Which of the crystals that contain antimony has the minimum direct gap I want?

My aim was a crystal with a minimum direct gap of 1.25 eV, within 0.10 eV, chosen from 14 crystals that contain antimony. I calculated each candidate's minimum direct gap in turn with r2SCAN in VASP. The structures themselves come from an earlier relaxation with PBEsol. Each candidate's mean atomic mass was available before the search:

```
candidate           mean atomic mass (u)
AlInSbP (P-4m2)                    73.63
Cd2Si2Sb3P (C2)                    84.66
KMgSb (P4/nmm)                     61.72
PbSb2O6 (P-31m)                    60.75
InSbTe3 (Cm)                      123.88
ScSbSe3 (Cc)                       80.73
TaCdSbO6 (F-43m)                   56.79
SrCaSb4O12 (P-31m)                 44.82
ScAl2SbO6 (R3)                     31.67
CsSb2Se4 (P-1)                     98.90
Ga2InSbP2 (I-4m2)                  73.00
AlGaSbP (R3m)                      62.36
Ga5SbAs2P2 (Imm2)                  68.22
Sc2Ga3Sb5 (Imm2)                   90.79
```

Earlier results for crystals that contain antimony show that those with a higher mean atomic mass mostly have a smaller minimum direct gap, and I used this to guide my choice.

First up is SrCaSb4O12, with a minimum direct gap of 3.66 eV. That is too high, so next comes a crystal with a higher mean atomic mass: CsSb2Se4, with 98.90 u. It gives 1.46 eV. The result is above the target, so I picked InSbTe3, whose mean atomic mass is higher at 123.88 u. It gives 0.80 eV. After three runs, the search ends without a match. Going by the results so far and the rule I used to steer the search, the crystal I was after should have a mean atomic mass between 98.90 u and 123.88 u. Yet none of the candidates I had not tried falls in that range. The closest I came was CsSb2Se4, at 1.46 eV.